Among 13 films with (100) faces, the aim is to find one whose ionisation energy equals 4.66 eV to within 0.10 eV. Candidates are calculated one after another with PBE in VASP.

The table below lists the band gap of every candidate, taken from earlier calculations.

| candidate | crystal structure | film | band gap (eV) |
|---|---|---|---|
| CaMg2Sn2S5(100) | I4/mmm | 8.0 Å | 1.4 |
| Mg3PN(100) | Pnma | 11.8 Å | 1.2 |
| GaInAsP(100) | Pmn2_1 | 6.2 Å | 0.6 |
| LuTiClO3(100) | C2/m | 4.8 Å | 2.5 |
| Si2Sn(100) | I-4m2 | 8.3 Å, H-capped | 0.8 |
| LuInO3(100) | C2/m | 11.7 Å | 2.1 |
| Ta2O5(100) | Pmmn | 9.7 Å | 2.3 |
| Al2Ga3As5(100) | Imm2 | 6.1 Å | 0.4 |
| TiSiO4(100) | Cmmm | 9.5 Å | 0.7 |
| In3Sb2P(100) | I-4m2 | 9.1 Å | 0.5 |
| MgTaNbO6(100) | P4_2nm | 7.2 Å | 2.8 |
| CaMnO3(100) | Pnma | 5.4 Å | 0.9 |
| MgZn3Cd2O6(100) | C2 | 15.2 Å | 0.9 |

For films with (100) faces, earlier results indicate that the band gap and the ionisation energy mostly rise together: a larger band gap tends to accompany a higher ionisation energy. The choice of candidates follows this.

1. Starting with Mg3PN(100), the ionisation energy is found to be 3.40 eV.
2. Because the result is too low, LuInO3(100) is calculated next. Its band gap of 2.1 eV is larger, and it yields 6.24 eV.
3. The last two results, joined by a straight line, point to a band gap of about 1.6 eV. CaMg2Sn2S5(100), with 1.4 eV, is the closest remaining candidate and gives 4.68 eV.

This crystal fulfils the condition, which concludes the search.